## Screening crystals that contain gallium for a target minimum direct gap

A search was undertaken among 8 crystals that contain gallium for a minimum direct gap of 0.5 eV, within 0.1 eV. Candidates are treated individually, with PBE+D3(BJ) in VASP. For each candidate, the volume per atom has been determined in earlier calculations. These values are as follows.

```
candidate   structure  volume per atom (Å³)
Al3GaB4N8        Pmm2                  10.7
GaBPN             R3m                  11.7
GaN         rock salt                   9.5
Ga3InTeSe3       P3m1                  27.0
Ga3AlN4         P-6m2                  15.3
ZnGa2S4         I-42m                  20.3
GaAlAs2           R3m                  22.9
AlGaB2N4        P-6m2                  11.4
```

For crystals that contain gallium, a larger volume per atom has mostly been accompanied by a smaller minimum direct gap in earlier results. This relation is used to direct the search.

The first candidate is Ga3AlN4, whose minimum direct gap comes out as 1.8 eV.

Because the result is too high, a candidate with a larger volume per atom followed, namely Ga3InTeSe3 with 27.0 Å³. The calculated value is 0.3 eV.

The last result is too low, so a crystal with a smaller volume per atom was taken next: GaAlAs2, with a volume per atom of 22.9 Å³. It gave 0.9 eV.

The search is complete, and it has not produced a match. Taking the results to date and the guiding rule into account, the volume per atom of the wanted crystal should be between 22.9 Å³ and 27.0 Å³. The untried candidates do not include any with a value in that interval. The closest result obtained was 0.3 eV, for Ga3InTeSe3.